Which of 13 crystals of space group P3m1 that contain antimony has a density of states near the Fermi level of 0.351 states/eV per atom within 0.010 states/eV per atom? The density of states near the Fermi level is calculated with r2SCAN in the unnamed code, one candidate at a time. Values of volume per atom for all candidates, taken from earlier calculations, are as follows.

```
candidate    volume per atom (Å³)
AgPdSnSb                   22.091
AuPdSnSb                   21.776
CuPd2Sb                    16.970
BSbP2                      20.332
GaIn2Sb3                   33.115
GaBSb2                     23.185
InAgAu2Sb                  22.538
Ga3InSb2As2                27.295
InAu2SnSb                  24.462
AlInSbN                    21.573
AlInSbP                    27.264
CuPdSnSb                   19.619
AlBSb2                     23.602
```

Earlier results for crystals of space group P3m1 that contain antimony show that those with a larger volume per atom mostly have a lower density of states near the Fermi level, which guides the choice.

The first candidate, GaBSb2, gives 0.073 states/eV per atom.

A smaller volume per atom should raise the result, so CuPd2Sb (16.970 Å³) is calculated next, giving 0.391 states/eV per atom.

A linear estimate from the last two results places the target at a volume per atom of about 17.752 Å³. The closest remaining candidate is CuPdSnSb, at 19.619 Å³, which gives 0.347 states/eV per atom.

It is thus the crystal sought, identified after three runs.